At what biaxial strain in the (0001) plane does the volume per atom of Al2SeS (P-6m2) reach 21.858 Å³, within 0.040 Å³? Calculations with revPBE+D3(BJ) in CP2K answer this. Runs are possible only at 0, +0.75, +1.5 and +2.25 %.

A first calculation at +2.25 % gives 22.578 Å³. Current value: too high. Because stretching a crystal usually gives it more volume, we move to +0.75 %. Result: 22.099 Å³.

A straight line through the last two results points to 0.00 %. The nearest setting we can use is 0 %. It gives 21.855 Å³. Close enough to the target of 21.858 Å³. The search ends after three runs.